Goal: a density of 8.5 g/cm³ for Lu2AlGaO6 (R3), within 0.2 g/cm³, by adjusting the share of Lu replaced by Sc. Calculations: r2SCAN, the unnamed code. Runs are possible at 0, 25, 50, 75 and 100 % and at no other settings.

First run: 50 %, result 6.6 g/cm³.
Since the result is too low and I could not yet tell which way to move, I tried 75 %: 5.6 g/cm³.
A straight line through the last two runs reaches the target at about 2 %. The nearest setting available is 0 %, which gives 8.5 g/cm³.
This meets the target of 8.5 g/cm³ within the tolerance, and I stopped after three runs.